This page records a search among 8 crystals of the Cu3Au type for a transverse speed of sound of 2.21 km/s (tolerance 0.07 km/s). Each candidate was calculated individually with PET-OMat-S as implemented in UPET 0.3.1. For each candidate, the mean nearest-neighbour distance has already been calculated. These values are collected below.

| candidate | mean nearest-neighbour distance (Å) |
|---|---|
| NbRh3 | 2.7567 |
| Pt3Sn | 2.8704 |
| Cd3Ni | 2.9527 |
| ScIr3 | 2.7900 |
| NbIr3 | 2.7782 |
| NiCu3 | 2.5323 |
| NiRu3 | 2.6479 |
| PdIr3 | 2.7480 |

Among crystals of the Cu3Au type, a larger mean nearest-neighbour distance has in earlier results mostly gone together with a lower transverse speed of sound, and the search makes use of this.

For NiRu3, the first candidate, the calculated transverse speed of sound is 3.52 km/s.

To lower the result, a candidate with a larger mean nearest-neighbour distance is needed. Pt3Sn, at 2.8704 Å, gives 1.77 km/s.

Linear estimate from the last two points: target at a mean nearest-neighbour distance of about 2.8145 Å. Closest remaining candidate: ScIr3, at 2.7900 Å. Result: 2.51 km/s.

No untried candidate has a mean nearest-neighbour distance in the range from 2.7900 Å to 2.8704 Å, which is where the results so far and the guiding rule place the wanted crystal. The search therefore stops here. The nearest value obtained was 2.51 km/s, for ScIr3.